### Finding the thickness of a hydrogen-capped film with (10-10) faces that gives Si (P6_3/mmc) a target ionisation energy

Calculations with revTPSS in VASP are used to find out at which thickness of a hydrogen-capped film with (10-10) faces the ionisation energy of Si (P6_3/mmc) equals 4.77 eV, to within 0.01 eV. Before these calculations, the structures had been relaxed with a different method, PBEsol. Only the settings 6.6, 10, 13.3 and 16.6 Å can be computed.

The starting point is 10 Å, and the result there is 4.64 eV. The value is too low. Since one run alone does not tell which direction raises it, a second run follows at 6.6 Å, giving 4.77 eV. This result is within the tolerance, so the search ends here.